GLLB-SC calculations in GPAW are used to find, among 15 crystals of three elements, one with an effective electron mass of 0.254 mₑ. A result within 0.020 mₑ counts as a match. Candidates are calculated one by one. Before these calculations, each structure had been relaxed with PBEsol. The table lists the band gap of each candidate, taken from earlier calculations.

| candidate | structure | band gap (eV) |
|---|---|---|
| Al2AsP | P3m1 | 2.94 |
| Cd3Te2S | Imm2 | 1.32 |
| Cs2HgS2 | Pbam | 4.46 |
| Li8GeO6 | R-3 | 7.22 |
| ZnPbS2 | P-4m2 | 1.45 |
| ZrGeO4 | P-4m2 | 2.84 |
| CdPbF4 | P4/mmm | 5.23 |
| SiGeS4 | I-4 | 3.92 |
| Al2HgTe4 | I-4 | 1.91 |
| ZnSiO3 | Ibam | 6.52 |
| BaMg2Sb2 | P-3m1 | 1.80 |
| CdSiAs2 | I-42d | 1.32 |
| MgZnSe2 | R-3m | 1.22 |
| Zn3CdS4 | P-43m | 3.24 |
| Si2P2S | Cmc2_1 | 2.27 |

Within crystals of three elements, the effective electron mass is mostly larger where the band gap is larger. Earlier results show this trend. It guides which candidate comes next.

1. Starting with Cs2HgS2 gives 0.699 mₑ.
2. Too high. MgZnSe2 is chosen next for its smaller band gap of 1.22 eV. The result is 0.251 mₑ.

The search ends with this crystal, after two runs. Its result is within the tolerance.